### Adjusting strain along [010] under uniaxial stress to reach a chosen density in Cr2F5 (C2/c)

Aim of this series: the strain along [010] under uniaxial stress giving Cr2F5 (C2/c) a density of 3.473 g/cm³ within 0.004 g/cm³, found from runs with PET-OMat-S in UPET. Settings available for the runs: -2.25, -1.5, -0.75 and 0 %. Nothing in between could be run.

The first run, at 0 %, gave 3.444 g/cm³. So far the result was too low. It is known that stretching a crystal usually lowers its density. On that basis -1.5 % was chosen next. It gave 3.503 g/cm³.

From a straight line through the last two points, the target lay at about -0.74 %. At -0.75 %, the nearest available setting, the result was 3.474 g/cm³. The result lay within the tolerance, so the search stopped there.